I looked for a crystal among 12 films with (110) faces that contain selenium whose surface energy is 0.26 J/m², allowing 0.02 J/m² either way, using PET-MAD-S 1.6 in UPET 0.3.1 on one candidate at a time. For reference, here is the mean nearest-neighbour distance of every candidate from earlier calculations.

| candidate | crystal structure | film | mean nearest-neighbour distance (Å) |
|---|---|---|---|
| Sn4PbTe4Se(110) | I4mm | 12.8 Å | 2.92 |
| Pb4TeSe2S(110) | P4mm | 6.1 Å | 2.78 |
| BeSe(110) | zinc blende | 5.4 Å | 2.17 |
| HgCdSe2(110) | Pmn2_1 | 11.4 Å | 2.60 |
| Hg2SeS(110) | Pmc2_1 | 7.4 Å | 2.52 |
| InCuSe2(110) | I-42d | 6.1 Å | 2.41 |
| ZnSe2(110) | Pa-3 | 4.5 Å | 2.39 |
| La2SeNF(110) | C2/m | 11.4 Å | 2.46 |
| CsYHgSe3(110) | Cmcm | 4.1 Å | 2.75 |
| Cd2SeS(110) | P4/mmm | 8.3 Å | 2.72 |
| Sn4PbSe5(110) | I4/mmm | 6.0 Å | 2.71 |
| GaCuSe2(110) | I-42d | 5.9 Å | 2.36 |

In earlier results for films with (110) faces that contain selenium, the mean nearest-neighbour distance and the surface energy mostly move in opposite directions, with a larger mean nearest-neighbour distance usually meaning a lower surface energy. This guides my choice. I start with Sn4PbSe5(110), which gives 0.12 J/m². Too low, so I move to a smaller mean nearest-neighbour distance and pick HgCdSe2(110) (2.60 Å). The result is 0.25 J/m². This is the crystal I was looking for.